Goal: among 9 films that contain magnesium, a crystal with a surface energy of 1.029 J/m² (within 0.030 J/m²). Each candidate was run singly with PBE in VASP. The table below records the mean nearest-neighbour distance of the candidates, taken from earlier calculations.

| candidate | crystal structure | film | mean nearest-neighbour distance (Å) |
|---|---|---|---|
| MgNi2Sn(110) | Heusler | 4.4 Å | 2.573 |
| MgSnO2(100) | P4/nmm | 6.2 Å | 2.022 |
| MgCdO2(110) | P4/mmm | 11.5 Å | 2.210 |
| Mg5Au(10-10) | R32 | 7.7 Å | 2.795 |
| MgS(10-10) | P6_3mc | 3.5 Å | 2.290 |
| MgC2(001) | I4/mmm | 8.4 Å | 1.573 |
| Mg2Sb3(11-20) | P-3m1 | 4.8 Å | 2.848 |
| MgZn3SeS3(11-20) | R3m | 7.9 Å | 2.332 |
| MgZn3O4(11-20) | P3m1 | 4.9 Å | 1.922 |

Guide for the choice: in earlier results for films that contain magnesium, those with a larger mean nearest-neighbour distance mostly had a lower surface energy.

The first crystal calculated was Mg5Au(10-10), with a result of 0.640 J/m².

To bring the value up toward the target, a smaller mean nearest-neighbour distance was tried: MgCdO2(110), at 2.210 Å, which gave 0.447 J/m².

Against the rule of thumb, the value for MgCdO2(110) moved further from the target. So the mean nearest-neighbour distance was not the only factor, and the search continued. Result too low. Moved to a smaller mean nearest-neighbour distance with MgC2(001) (1.573 Å): 1.030 J/m².

That matched the target of 1.029 J/m² within the tolerance, and the search among crystals stopped here.